# ZrSi2O6 (C222): determination of the pressure required for a specified lattice parameter c

This memo sets out a search for the pressure giving ZrSi2O6 (C222) a lattice parameter c of 6.0024 Å within 0.0050 Å, using PBEsol calculations in the unnamed plane-wave code. Runs are limited to 0, 2, 4 and 8 GPa, and no intermediate settings are available.

The first run, at 8 GPa, gives 5.8988 Å. With the current result too low, the search moves to 4 GPa, because pressure usually shortens the lattice parameters. The new value is 5.9490 Å.

A straight line through the last two runs reaches the target at about -0.3 GPa. The nearest available setting is 0 GPa, which gives 6.0039 Å. That is close enough to the target, and the search stops at this point.